The task here is to find the share of Al replaced by In at which ScAl3O6 (R3) has a formation energy of −2.74 eV/atom, allowing 0.05 eV/atom either way. The calculations use PBEsol in GPAW 26.7.0. I can only run the calculation at the following settings: 0, 33.3, 66.7 and 100 %.

At 0 % the calculation gives −3.16 eV/atom. My first run used a setting at the end of the range, and its value came out too low. Only settings on one side remain, so I try 33.3 % next, which gives −2.77 eV/atom. This result lies within the tolerance of the target value, so no further run is needed.